## Searching among films that contain aluminium for a prescribed ionisation energy

The question here is which of 12 films that contain aluminium has an ionisation energy of 5.311 eV, within 0.040 eV. The ionisation energy is calculated with PBEsol in CP2K 2026.2, for one candidate at a time. All structures had first been relaxed with r2SCAN, and the present calculations were carried out on these relaxed structures. As a starting point, the following table lists the band gap for each candidate, as known from earlier calculations.

| candidate | crystal structure | film | band gap (eV) |
|---|---|---|---|
| AlAs(11-20) | wurtzite | 10.0 Å | 1.57 |
| Al2B3As5(100) | C2 | 12.4 Å | 0.84 |
| Al2In3As3P2(11-20) | R3m | 6.2 Å | 0.57 |
| Al4GaSb5(100) | Imm2 | 4.4 Å | 1.38 |
| AlGa2In2P5(010) | Cm | 7.9 Å | 1.28 |
| Al4GaSb2As3(11-20) | R3m | 4.2 Å | 1.64 |
| LaAlO3(11-20) | R-3c | 10.7 Å | 3.55 |
| AlGa2InP4(010) | Cm | 9.8 Å | 1.54 |
| AlGaIn3P5(11-20) | R3m | 8.1 Å | 1.36 |
| Al2Se3(010) | Cc | 6.7 Å | 2.04 |
| Al2PN(11-20) | R3m | 6.9 Å | 1.30 |
| AlGa4Sb2As3(11-20) | R3m | 6.2 Å | 0.16 |

In earlier results for films that contain aluminium, the band gap and the ionisation energy have mostly risen together, so that a larger band gap points to a higher ionisation energy. This serves as a guide for the search. Taking Al2Se3(010) as the first candidate, we obtain an ionisation energy of 5.880 eV. The value is above the target, and the next candidate is therefore Al2B3As5(100), whose band gap of 0.84 eV is smaller. Its result is 4.460 eV. A straight line through the last two results puts the target at a band gap of about 1.56 eV. Of the candidates left, AlAs(11-20) comes nearest, with 1.57 eV, and it gives 5.329 eV. The value lies within the tolerance, so this is the crystal the search was meant to find.